This section finds the biaxial strain in the (001) plane giving TaW2MoP4 (Cm) a density of 10.905 g/cm³, within 0.020 g/cm³, using PET-OMAD-S calculations in UPET 0.3.1. The data set contains runs at -0.8, 0, +0.8 and +1.6 % and at no other settings.

A first calculation at +1.6 % gives 10.816 g/cm³. Value so far: too low. Physically, stretching a crystal usually lowers its density. The search therefore moves to +0.8 %, with the result 10.918 g/cm³.

That lies within the tolerance, so no further runs are made. The interpolated setting for exactly 10.905 g/cm³ is about +0.902 %.